# Searching crystals of two elements for a chosen density

This search goes through 14 crystals of two elements to find one whose density is 4.866 g/cm³, within 0.300 g/cm³. Candidates are run one at a time with PBE in the unnamed plane-wave code.

Each candidate's mean atomic mass is known in advance. The values are:

| candidate | mean atomic mass (u) |
|---|---|
| Nb2C3 (P6/mmm) | 44.4 |
| PbO2 (Cmc2_1) | 79.7 |
| KLa (R-3m) | 89.0 |
| Ti2Si3 (R-3m) | 36.0 |
| HfC (wurtzite) | 95.3 |
| Pb2O (Pn-3m) | 143.5 |
| PbO2 (Cmce) | 79.7 |
| Ge3N (R-3m) | 58.0 |
| Ir3Sn (P-4m2) | 173.8 |
| Ti3W2 (P6/mmm) | 102.3 |
| Si2As (Pmmn) | 43.7 |
| Hf3S5 (C2/m) | 87.0 |
| LiH (R-3m) | 4.0 |
| SnP2 (R-3m) | 60.2 |

In earlier results for crystals of two elements, the density has mostly been higher where the mean atomic mass is higher, so the mean atomic mass serves as a guide for picking candidates.

First up is PbO2 (Cmce), with a result of 9.970 g/cm³. The result is above the target. We move to a crystal with a lower mean atomic mass, Ti2Si3 at 36.0 u, and obtain 3.884 g/cm³. From a straight line through the last two points, the target should lie near a mean atomic mass of 43.1 u. Among the remaining candidates, Si2As (43.7 u) is closest, and it yields 2.843 g/cm³. The result for Si2As does not follow the rule of thumb and moves away from the target. We keep in mind that the mean atomic mass is not the only factor and go on. Since the value is too low, we pick Ge3N, whose mean atomic mass is higher at 58.0 u. The calculation gives 4.840 g/cm³. Since this matches 4.866 g/cm³ within the tolerance, the search ends with this crystal.